# Identification of a crystal with a specified minimum direct gap among crystals that contain phosphorus

The aim is to identify, among 12 crystals that contain phosphorus, one with a minimum direct gap of 1.1 eV within 0.1 eV. The candidates are calculated one after the other with rVV10 in VASP.

From earlier calculations, the volume per atom is known for each of the candidates. The table below gives these values.

```
candidate        volume per atom (Å³)
PTeS2 (P1)                       29.1
AlB2PN2 (Cm)                     13.7
AlIn3P4 (Cm)                     25.1
PH2SeC8F3 (P-1)                  12.5
BP (Fmm2)                        16.9
AlB5P6 (P-62m)                   18.0
InP (wurtzite)                   26.7
BP (wurtzite)                    11.9
SnPBr (P3m1)                     27.6
Y2PF3 (Cmmm)                     24.2
NiPS3 (C2/m)                     18.9
TiPBr (P3m1)                     22.5
```

Among crystals that contain phosphorus, earlier results indicate that the minimum direct gap is mostly smaller where the volume per atom is larger. The candidates are selected with this in mind.

1. The search begins with AlB5P6, and its minimum direct gap is found to be 0.7 eV.
2. This result is too low, so a crystal with a smaller volume per atom is taken next: AlB2PN2, with a volume per atom of 13.7 Å³. It gives 1.6 eV.
3. From a straight line through the two most recent results, a volume per atom of about 16.1 Å³ is expected to meet the target. The next candidate is BP (Fmm2), whose volume per atom of 16.9 Å³ comes closest, and the result is 0.9 eV.

The search closes without a crystal being identified. From the values computed so far and from the guiding rule, a volume per atom between 13.7 Å³ and 16.9 Å³ is indicated for the sought crystal. No candidate that remains untried lies within this range. The nearest value, 0.9 eV, was found for BP (Fmm2).